The task is to determine the pressure that brings the mean nearest-neighbour distance of AlIr (CsCl type) to 2.5465 Å ± 0.0020 Å, by calculations with r2SCAN in VASP 6.6.1. Only the settings 0, 4, 8, 12 and 16 GPa can be computed.

The first run, at 0 GPa, gives 2.5928 Å.

So far the result is too high. It is known that pressure usually brings the atoms closer together. The search therefore moves to 8 GPa, which gives 2.5674 Å.

The last two runs, joined by a straight line, meet the target near 14.6 GPa. Of the available settings, 16 GPa is closest. It gives 2.5452 Å.

With the target at 2.5465 Å, the result falls within the tolerance. The search therefore stops.